Task: find the biaxial strain in the (001) plane at which the band gap of Li4ZrTiSi2O10 (P4mm) reaches 3.825 eV, within 0.020 eV. Calculations with PW91+U in VASP 6.6.1 answer this. Before the calculations, each structure was relaxed with PBEsol. Permitted settings for the runs are -2.4, -1.2, 0, +1.2 and +2.4 %. Intermediate values are not available.

The first run, at +2.4 %, gives 3.560 eV. The opening run at the end of the available range fell short of the target. With one side excluded, +1.2 % is tried next. It gives 3.662 eV. The last two runs, joined by a straight line, meet the target at roughly -0.7 %. The next run is at -1.2 %: 3.831 eV. The target is met within the tolerance, which ends the search.